Using PBE+D3(BJ) in GPAW, we search for the strain along [001] under uniaxial stress at which the maximum zone-centre phonon frequency without LO shift of ZrGeTe (P4/nmm) equals 237.8 cm⁻¹ to within 0.9 cm⁻¹. The calculations, however, can be carried out only at -2.4, -1.2, 0, +1.2 and +2.4 %, so any answer has to come from among these settings.

Starting at 0 %, we obtain 245.3 cm⁻¹. This is too high, and a single run does not tell us which way to move, so we make a second run at -2.4 %. It gives 256.8 cm⁻¹. A straight line through the last two runs reaches the target at about +1.6 %. The nearest available setting is +1.2 %, which gives 241.4 cm⁻¹. By a linear estimate from the last two runs, the target should lie at about +2.0 %. The run at +2.4 %, the nearest setting available, gives 238.0 cm⁻¹. Since this is within the tolerance of the target, the search ends at this point.

The following table brings together the runs from the preceding discussion, arranged in the order in which they were done.

| strain (%) | max. phonon at Γ, no LO shift (cm⁻¹) |
|---|---|
| 0 | 245.3 |
| -2.4 | 256.8 |
| 1.2 | 241.4 |
| 2.4 | 238.0 |